For Na2S (antifluorite), the biaxial strain in the (001) plane is varied until the strain normal to the plane comes to 1.089 % within 0.100 %. Runs use UPET with PET-OMAD-S. Only the settings -2, -1, +1 and +2 % are available for runs.

A first run at +2 % yields −1.235 %.

It is known that a crystal that is stretched in a plane usually gets thinner across it. As the value so far is too low, −1 % is chosen next and yields 0.693 %.

The last two runs give a linear estimate of about −1.6 %, so the next run is at −2 %, the nearest available setting. It gives 1.340 %.

The search ends without a match: the results for −2 % and −1 %, adjacent settings, lie on either side of 1.089 %, yet both miss the tolerance. −2 % comes closest, giving 1.340 %. Interpolating linearly between them gives about −1.6 %.